### Search for a given minimum direct gap in crystals that contain phosphorus

Which of 11 crystals that contain phosphorus reaches a minimum direct gap of 2.18 eV, within 0.05 eV? r2SCAN calculations in VASP test one candidate at a time. All crystal structures had been relaxed with another method, PBEsol, before these runs.

Below, the mean atomic mass of each candidate, known in advance.

| candidate | mean atomic mass (u) |
|---|---|
| K3Cu3P2 (R-3m) | 46.23 |
| Sr2InPO6 (Fm-3m) | 41.70 |
| Al2GaInP4 (Pmm2) | 45.30 |
| SiGeP2O (Cc) | 35.73 |
| In3Sb2P (Imm2) | 103.16 |
| Al4As3P (R3m) | 45.46 |
| Al3As2P (I-4m2) | 43.63 |
| P3N5 (Imm2) | 20.37 |
| Ca4SbPO (I4mm) | 47.01 |
| AlGa4As3P2 (R3m) | 59.26 |
| K4CuAgP2 (C2/m) | 48.72 |

For crystals that contain phosphorus, earlier results suggest that the minimum direct gap is mostly smaller where the mean atomic mass is higher, so the choice follows the mean atomic mass.

1. First up is Al2GaInP4, at 1.94 eV.
2. To go up, the next choice is Sr2InPO6, whose mean atomic mass of 41.70 u is lower. It gives 2.16 eV.

That matches the target of 2.18 eV, so this is the crystal sought, found after two runs.